Calculations with PBEsol, run in VASP 6.6.1, are used to find the share of Si replaced by Ge at which Ni2PdPtSi4 (Pm) has a formation energy of −0.4468 eV/atom to within 0.0100 eV/atom. Calculations are restricted to 0, 25, 50, 75 and 100 %, with no values in between.

The search starts at 0 %, which gives −0.6374 eV/atom. An extreme setting was tried first and gave too low a value. The remaining options all lie on one side, so 50 % comes next: −0.5151 eV/atom. By a linear estimate the target lies at about 78 %. The nearest setting is 75 %, and it returns −0.4786 eV/atom. The straight line through the two most recent runs meets the target at about 97 %. At 100 %, the nearest setting, the result is −0.4409 eV/atom. The result is close enough to the target, and no further runs are needed.